### Finding the strain along [0001] under uniaxial stress at which B2PN (P3m1) reaches a target maximum zone-centre phonon frequency without LO shift

For B2PN (P3m1), which strain along [0001] under uniaxial stress brings the maximum zone-centre phonon frequency without LO shift to 919.44 cm⁻¹, within 4.00 cm⁻¹? We calculate it with PET-OMat-S, using UPET. Only 0, +1, +2 and +3 % are possible settings for a run here.

At +2 % the result is 888.18 cm⁻¹. The value falls short, but one run gives no direction. At 0 % we get 953.56 cm⁻¹. The linear estimate from the last two runs is about +1.0 %. The nearest setting we can use is +1 %: 919.89 cm⁻¹. That is within the tolerance, so the search stops here.